**The biaxial strain in the (0001) plane at which MgS (P6_3mc) reaches a target density**

The question here is which biaxial strain in the (0001) plane sets the density of MgS (P6_3mc) to 2.011 g/cm³, within 0.007 g/cm³, and we answer it with PET-MAD-S 1.6 calculations in UPET. The available settings are -3, -1.5, 0, +1.5 and +3 %, and no others.

At 0 %, the first run yields 2.061 g/cm³.

So far the result is too high, and stretching a crystal usually lowers its density. The search therefore continues with +3 % and obtains 1.990 g/cm³.

A straight line through the last two runs reaches the target at about +2.1 %. The nearest available setting is +1.5 %, and it gives 2.025 g/cm³.

No available setting meets the target. The neighbours +1.5 % and +3 % bracket 2.011 g/cm³, yet both miss it by more than the tolerance. +1.5 % comes closest, at 2.025 g/cm³, and linear interpolation places the target near +2.1 %.